Search among crystals of space group R3 that contain arsenic for a crystal with a prescribed transverse speed of sound

The question addressed was which of 10 crystals of space group R3 that contain arsenic attains a transverse speed of sound of 2.25 km/s, within 0.04 km/s. The transverse speed of sound was calculated successively for single candidates, using GFN1-xTB with tblite. From earlier calculations, the following values of mean nearest-neighbour distance are available for the candidates.

```
candidate,mean nearest-neighbour distance (Å)
Al5InAsP5,2.4065
Ga5InAs6,2.4851
AlGa7As6N2,2.2234
Al8AsP7,2.3541
In7As6P,2.6134
AlGa5As6,2.4645
Al7As6P,2.3953
AlGa7Sb2As6,2.4845
AlGa7As6P2,2.4230
In8AsP7,2.5569
```

Earlier results for crystals of space group R3 that contain arsenic show that those with a larger mean nearest-neighbour distance mostly have a lower transverse speed of sound. This is used to guide the choice of candidates.

For AlGa5As6, calculated first, the result was 2.46 km/s. The value exceeds the target. Accordingly, AlGa7Sb2As6, whose mean nearest-neighbour distance is larger at 2.4845 Å, was calculated next and yielded 2.33 km/s. A result above the target was obtained, so Ga5InAs6 was selected, having a larger mean nearest-neighbour distance of 2.4851 Å. The calculation gave 2.28 km/s. The target of 2.25 km/s is thus met within the tolerance, and the search is concluded after three runs.